## Finding the share of Ga replaced by Al that gives GaSb (zinc blende) a chosen volume per atom

The question is which share of Ga replaced by Al gives GaSb (zinc blende) a volume per atom of 30.77 Å³, with a tolerance of 0.01 Å³. Runs with LAK in VASP 6.6.1 settle it. The setting must come from the list 0, 25, 50, 75 and 100 %, as these are the only values at which a run is possible.

The search opens with a run at 50 %. It yields 30.71 Å³.

We are below the target but cannot yet tell which way to move, so we calculate at 100 % as well. This gives 30.77 Å³.

The result is close enough to the target of 30.77 Å³, so no further run is needed.